We now use VASP and r2SCAN to find out at what share of O replaced by Cl the distance to the site's neighbours of SiGe2SnO8 (C2/m) comes to 2.31 Å, allowing a tolerance of 0.03 Å. You cannot pick any setting you like, though. A run can be carried out at 0, 4.17, 6.25 and 12.5 % only.

A first run at 0 % returns 1.92 Å.

Our first run sat at one end of the range of settings, and the value it gave was too low. The only way forward is towards the other end, so we try 4.17 % next and obtain 2.31 Å. That is close enough to the target of 2.31 Å, and we can stop.